# Finding the pressure that gives Pb2SeS (R-3m) the wanted density

The question here is at which pressure the density of Pb2SeS (R-3m) reaches 8.28 g/cm³, within 0.03 g/cm³. We answer it with PBEsol calculations in VASP. Runs can only be done at the following settings: 0, 1.5, 3 and 4.5 GPa.

We start at 0 GPa and get 8.07 g/cm³.
Running 3 GPa next gives 8.47 g/cm³. The choice of side comes from the fact that pressure raises the density, and the value before it was too low.
The last two runs, joined by a straight line, point to about 1.6 GPa. So we take 1.5 GPa, the closest available setting, which gives 8.28 g/cm³.
This is close enough to the target of 8.28 g/cm³, which ends the search after three runs.

Below is the complete run log for this search, in the order the runs were made.

| pressure (GPa) | density (g/cm³) |
|---|---|
| 0 | 8.07 |
| 3 | 8.47 |
| 1.5 | 8.28 |